This page tracks a search through 13 crystals with the antifluorite structure for an effective electron mass of 0.401 mₑ within 0.006 mₑ, with each candidate calculated separately in GPAW at the r2SCAN level.

We start from the minimum direct gap of each candidate, which earlier calculations provide, as shown in the following table.

```
candidate	minimum direct gap (eV)
Li2Se	4.035
Mg2Pb	0.744
Rb2Te	2.490
Rb2S	2.745
Mg2Ge	1.660
K2Se	2.706
K2Te	2.653
Mg2Si	2.483
Na2Te	2.663
Li2S	4.871
K2S	2.985
Li2Te	3.784
K2O	2.777
```

Earlier results for crystals with the antifluorite structure show that those with a larger minimum direct gap mostly have a larger effective electron mass, and this guides which candidate to try next. For Mg2Pb, the first candidate, the calculation yields 0.226 mₑ. Because the result is too low, we choose Li2Te next, whose minimum direct gap of 3.784 eV is larger. Its value is 0.352 mₑ. Below target. The next choice is Li2S, with a larger minimum direct gap of 4.871 eV. Its result is 0.399 mₑ. That matches the target of 0.401 mₑ closely enough, and this crystal is the one the search was after.